Selecting one of the crystals of space group P3m1 by its band gap

We want a crystal among 11 crystals of space group P3m1 whose band gap is 3.01 eV to within 0.10 eV. Each candidate is calculated separately with vdW-DF2 in SIESTA. All structures were taken from an earlier relaxation with PBEsol. Known values of mean atomic mass for all candidates:

```
candidate	mean atomic mass (u)
MgCoO2	29
Al2GaBN4	24
Zr2Ge2SnC	76
Al2GaBP4	32
Al3SbAs2	59
Al2GaBAs4	54
ScAl2N3	23
Si3C	24
GaAlN2	31
Al2GaBSb4	78
W3MoN4	88
```

In earlier results on crystals of space group P3m1, the band gap was mostly smaller for those with a higher mean atomic mass. This trend guides the choice. For Al2GaBAs4, the first candidate, the calculated band gap is 0.21 eV. The result lies below the target. A crystal with a lower mean atomic mass comes next, ScAl2N3 (23 u), and gives 3.02 eV. This is the crystal the search was looking for. It took two runs.